A search was made for the biaxial strain in the (001) plane at which the volume per atom of Ba2TiSnO6 (Amm2) equals 13.84 Å³ to within 0.02 Å³, using PET-MAD-S 1.6 as implemented in UPET. Only the settings -1, -0.5, 0, +0.5 and +1 % can be examined, as the runs are restricted to these values.

Starting at 0 %, the calculation gives 13.63 Å³. It is known that stretching a crystal usually gives it more volume. As the result so far was too low, the search continued with +0.5 %, yielding 13.73 Å³. A linear estimate based on the two most recent runs places the target near +1.05 %, so the next calculation is made at +1 %, the closest available setting. It yields 13.83 Å³. That result falls within the tolerance, which brought the search to an end.